For ZrHf (Cmmm), what pressure gives a lattice parameter c of 5.3112 Å within 0.0040 Å? Calculations with PBE, done in CP2K, will tell us. Runs were not possible at arbitrary settings. We could use 0, 1.5, 3 and 4.5 GPa and no others.

To start, we try 4.5 GPa, which gives 5.2340 Å. The result so far is too low. Since pressure usually shortens the lattice parameters, the next setting should lie on the side that corrects this, so we ran 3 GPa, which gave 5.2585 Å.

Assuming the result changes linearly through the last two runs, the target lies at about −0.2 GPa. Using the nearest possible setting, 0 GPa, we obtain 5.3123 Å. The value is within the tolerance, which completes the search after three runs.

To see the runs side by side, the table below gives each of them in the order it was carried out.

| pressure (GPa) | c (Å) |
|---|---|
| 4.5 | 5.2340 |
| 3 | 5.2585 |
| 0 | 5.3123 |